The question now is at which biaxial strain in the (010) plane the volume per atom of HfO2 (P2_1/c) reaches 11.32 Å³, to within 0.02 Å³. I answer it with PBEsol calculations in Quantum ESPRESSO. Runs are possible at -1, -0.5, 0, +0.5 and +1 %, and at no other settings.

I begin at 0 %, which gives 11.42 Å³. The current result is too high. I use the fact that stretching a crystal usually gives it more volume, so −0.5 % is the natural next step. It gives 11.35 Å³. That moved in the right direction, though not far enough. The next run is at −1 %, further on, and gives 11.27 Å³. I cannot reach 11.32 Å³ with the settings available. The neighbours −1 % and −0.5 % bracket it without either being within the tolerance. My best choice is −0.5 %, with 11.35 Å³, and a straight line between the two results suggests about −0.69 %.